Runs with revTPSS in VASP 6.6.1 are used to find the strain along [100] under uniaxial stress at which LaLu2YO6 (Pm) reaches an energy above the undeformed crystal of 3 meV/atom. A deviation of up to 1 meV/atom is accepted. Runs are possible only at -2, -1, +1 and +2 %.

We start at +1 %. The result is −2 meV/atom.

Too low so far. To find the direction, we try −1 %. The result is 3 meV/atom.

This is close enough to the target of 3 meV/atom. The search is complete.